# Determination of the pressure that yields a prescribed lattice parameter a in LiZnP (half-Heusler)

Calculations with PBEsol in Quantum ESPRESSO 7.5 are used to find the pressure for which LiZnP (half-Heusler) attains a lattice parameter a of 5.5327 Å, to within 0.0100 Å. The settings considered here are restricted to 0, 3, 6, 9 and 12 GPa.

The first run, at 0 GPa, yields 5.6641 Å. It is known that pressure usually shortens the lattice parameters. With the current value too high, the calculation was therefore repeated at 6 GPa, which yielded 5.5295 Å. With this value, the target of 5.5327 Å is met within the tolerance, so the search was ended after two runs.